### Determination of the pressure at which SrZrAl2O6 (R32) attains a specified volume per atom

The task is to find the pressure at which SrZrAl2O6 (R32) has a volume per atom of 10.21 Å³, to within 0.03 Å³. The answer is sought through PET-MAD-S 1.6 calculations in UPET. Results can be obtained at 0, 3, 6 and 12 GPa and at no other setting.

A first run at 6 GPa gives 9.91 Å³. The search has so far produced a value that is too low. Because pressure lowers the volume per atom, it proceeds to 3 GPa, where the result is 10.06 Å³. Linear estimation from the last two runs suggests 0.0 GPa. Taking the nearest available setting, 0 GPa, one obtains 10.22 Å³. That result lies within the tolerance, and the search is complete.